Among 9 crystals of space group P6_3mc that contain sulfur, is there one whose band gap comes to 2.12 eV, within 0.08 eV? The band gap of each candidate is worked out in turn, using r2SCAN in GPAW. The table below gives the mean atomic mass, already known, for each of the candidates.

```
candidate  mean atomic mass (u)
Li2SeS                    31.23
Zn2SeS                    60.45
Cd2SeS                    83.96
HgS                      116.33
CuCSN                     30.41
Hg2SeS                   128.05
PbS                      119.63
ZnPbSeS                   95.90
Hg2TeS                   140.21
```

Previous results for crystals of space group P6_3mc that contain sulfur suggest a useful rule: where the mean atomic mass is higher, the band gap is mostly smaller. The search makes use of this.

The first candidate is Li2SeS, with a band gap of 0.82 eV. That is too low, so the next candidate should have a lower mean atomic mass: CuCSN, with 30.41 u. It gives 2.18 eV. That settles it: this is the crystal that meets the target of 2.12 eV.